### Finding the biaxial strain in the (0001) plane at which NbW2CN2 (P-6m2) reaches a target density

The task is to find the biaxial strain in the (0001) plane at which NbW2CN2 (P-6m2) has a density of 13.685 g/cm³, to within 0.020 g/cm³. Calculations with PET-OMAD-S, performed in UPET, provide the answer. Only the settings -2.4, -1.6, -0.8 and 0 % can be used in the calculations.

Starting at 0 %, the value comes out as 13.383 g/cm³. Because the current value is too low and stretching a crystal usually lowers its density, the setting is moved accordingly. The run at -0.8 % gives 13.533 g/cm³. A linear estimate from the last two runs places the target near -1.61 %. We therefore run at -1.6 %, the closest setting available, and obtain 13.684 g/cm³. Since this is within the tolerance, the search is complete.